The biaxial strain in the (001) plane is varied until the volume per atom of Al4AsP3 (P-4m2), calculated with PET-OMat-S+D3(BJ) in UPET, lies within 0.020 Å³ of 21.131 Å³. The choice is limited to 0, +0.75, +1.5 and +2.25 %, since runs are possible only there.

Starting at 0 %, the value is 20.852 Å³. The value so far is too low. Since stretching a crystal usually gives it more volume, the next setting is +1.5 %, which gives 21.134 Å³. That is close enough to 21.131 Å³. The search needed two runs in all.